For GePbTeC (single layer), we search for the biaxial strain in its plane that yields a mean nearest-neighbour distance of 2.298 Å, allowing a deviation of 0.001 Å. Each trial is a calculation with SevenNet-0 in SevenNet 0.13.0. In answering it, we can draw only on calculations at -2, -1, 0, +1 and +2 %, the settings at which runs are possible.

The first run, at -2 %, gives 2.294 Å. The result up to this point is too low. It is known that stretching a crystal usually moves its atoms apart, so the setting has to be shifted accordingly, and with 0 % the calculation gives 2.302 Å. From the last two points, a straight line hits the target at about -1.0 %. Running at -1 %, as close as the settings allow, yields 2.298 Å. The result is close enough to the target value of 2.298 Å to fall within the tolerance, and the search is complete after three runs.